Here we want to know what biaxial strain in the (001) plane brings the volume per atom of K3AuO (Pm-3m) to 27.803 Å³, within a tolerance of 0.030 Å³. Each step is a calculation with PBEsol using Quantum ESPRESSO 7.5. You cannot pick any value you like here. Runs are possible at -1.5, -1, -0.5 and 0 %, and at no other settings.

To begin, a run at -1.5 % yields 27.347 Å³.

So far the value is too low. Since stretching a crystal usually gives it more volume, the next setting should lie on the side this points to, so we try -0.5 %. It gives 27.799 Å³.

We are now within the tolerance, which ends the search after two runs.